Matching a wanted elastic constant C44 within a set of crystals that contain aluminium

Here we have 12 crystals that contain aluminium. We want one whose elastic constant C44 is 97 GPa, give or take 2 GPa. The runs use SevenNet-0 in SevenNet 0.13.0, one candidate at a time. Earlier calculations give the formation energy of each candidate. The table below lists them.

| candidate | formation energy (eV/atom) |
|---|---|
| TaAlCoNi (P4mm) | −0.46 |
| AlGa4As4N (R3m) | −0.23 |
| Al6AsP5 (P-4m2) | −0.62 |
| Al2NiRh (P4/mmm) | −0.88 |
| Al2Ga5SbAs6 (R3m) | −0.34 |
| Zr4AlGeC2 (P-6m2) | −0.75 |
| Y2ScAlN4 (R-3m) | −1.54 |
| AlInS3 (R3c) | −0.74 |
| Al2Pt (antifluorite) | −0.95 |
| PrAl2Ag2 (P4/nmm) | −0.35 |
| AlCu2Ag (F-43m) | −0.06 |
| AlNi (CsCl type) | −0.67 |

We choose the next candidate with a rule from earlier results. For crystals that contain aluminium, the elastic constant C44 is mostly lower when the formation energy is higher.

The search begins with Zr4AlGeC2, which gives 51 GPa. Too low. We need a lower formation energy, so we take Al2Pt (−0.95 eV/atom). It gives 36 GPa. The result for Al2Pt moved away from the target, against the rule of thumb. So the formation energy is not all that counts. We continue the search. Since the result lies below the target, we turn to a crystal with a lower formation energy, namely Y2ScAlN4 at −1.54 eV/atom. It gives 98 GPa. The result is close enough to 97 GPa, and the search stops here.